**Adjusting thickness of a film with (110) faces to reach a target band gap in MgO (rock salt)**

For MgO (rock salt), the thickness of a film with (110) faces is sought at which the band gap equals 2.24 eV to within 0.01 eV. The calculations employ LDA and were run in SIESTA. Runs are possible at 4.5, 8.9, 13.4 and 17.9 Å and at no other settings.

The initial run was made at 8.9 Å and produced 2.12 eV.

As the value is too low and the direction of the dependence is not yet known, a second run followed at 17.9 Å, with the result 2.24 eV. This lies within the tolerance of the target, and the search is concluded after two runs.